## The density of crystals that contain tellurium and the search for a match

We want a crystal with a density of 6.054 g/cm³, to within 0.080 g/cm³, from a list of 13 crystals that contain tellurium. The calculations, with N12 in VASP, go one candidate at a time. The following table shows the mean atomic mass of each candidate, a property available before the search begins.

```
candidate    structure  mean atomic mass (u)
CdCu2PbTe4       I-42m                   120
NaIn3P2Te2       P-4m2                    86
LiIn3P2Te2       P-4m2                    84
In3AuP2Te2       P-4m2                   107
KIn3P2Te2        P-4m2                    88
AlAuTe2          I-42d                   120
CdAg2SnTe3S         Cc                   108
Bi3As5Te6           Pm                   126
ZnTe          wurtzite                    96
BeTe         NiAs type                    68
TiCdCu2Te4       I-42m                   100
CaPdTe          I4_1md                    91
CdCu2SnTe4       I-42m                   109
```

For crystals that contain tellurium, earlier results suggest a useful rule: where the mean atomic mass is higher, the density is mostly higher too. This helps decide which candidate to try.

1. The calculation for KIn3P2Te2, the first candidate, gives 4.432 g/cm³.
2. This is too low, so the next candidate should have a higher mean atomic mass: CdCu2PbTe4, with 120 u. It gives 6.463 g/cm³.
3. Following a straight line through the latest pair of results gives a mean atomic mass of about 114 u. At 109 u, CdCu2SnTe4 is the closest candidate left, and it gives 6.037 g/cm³.

This result is within the tolerance, and so this crystal is the answer to the search.